This section determines the pressure for which MgZnSe2 (R3m) has a minimum direct gap of 1.82 eV, with a tolerance of 0.02 eV. The calculations were done with Quantum ESPRESSO 7.5 at the PBEsol level. Settings other than 0, 1.5, 3, 4.5 and 6 GPa cannot be run.

Run 1 at 0 GPa gives 1.57 eV. Starting from an end setting gave a result that is too low. The search therefore proceeds in the one direction left open, to 1.5 GPa, where the result is 1.66 eV. The linear estimate is 4.2 GPa. The next run is therefore at 4.5 GPa, and it gives 1.82 eV. This is within the tolerance, and the search ends.